Which of 13 crystals that contain gallium has a maximum zone-centre phonon frequency without LO shift of 446 cm⁻¹, to within 10 cm⁻¹? We calculate the maximum zone-centre phonon frequency without LO shift with PET-OMat-S in UPET, one candidate at a time.

The following table gives the mean atomic mass of all candidates, known before the search begins.

| candidate | mean atomic mass (u) |
|---|---|
| GaIn4As2P3 (Imm2) | 77.18 |
| AlGaSbAs (P3m1) | 73.35 |
| NbGaRhRu (P4mm) | 91.65 |
| HfTi5Ga4 (P4/m) | 69.67 |
| HfMn6Ga6 (P6/mmm) | 71.27 |
| GaGeSnSb3Te8 (Pm) | 117.65 |
| Ga3AlAs4 (Amm2) | 66.98 |
| Ga3AlN4 (P3m1) | 36.52 |
| Al2Ga2In3P7 (R3m) | 53.91 |
| Ga3InBi2N6 (P31m) | 68.83 |
| AlGa5Sb6 (P31m) | 92.18 |
| Sc4GaPt3 (R-3m) | 104.35 |
| Al2Ga3InP6 (P-4m2) | 46.98 |

Earlier results for crystals that contain gallium show that those with a higher mean atomic mass mostly have a lower maximum zone-centre phonon frequency without LO shift. We use this to guide the choice. First we calculate Ga3AlAs4 and find 349 cm⁻¹. The result is below the target. We therefore try Al2Ga2In3P7, with a lower mean atomic mass of 53.91 u, and obtain 439 cm⁻¹. This crystal meets the requirement, which completes the search.